We want a surface energy of 3.63 J/m² for IrRu3 (Imm2), within 0.01 J/m². The setting to change is the thickness of a film with (100) faces. All runs are r2SCAN calculations in VASP. We can only run the calculation at 4.1, 5.4, 6.8 and 8.1 Å. No other settings are available.

We begin with 4.1 Å and obtain 3.34 J/m². The first setting lies at the end of the range. Its value is too low. So the search continues on the one side that is left, with 6.8 Å. This gives 3.56 J/m². Still not there. We continue in the same direction to 8.1 Å, which gives 3.63 J/m². That is within the tolerance, so the search stops here.

The following table collects the runs described above. The first run made is at the top.

| thickness (Å) | surface energy (J/m²) |
|---|---|
| 4.1 | 3.34 |
| 6.8 | 3.56 |
| 8.1 | 3.63 |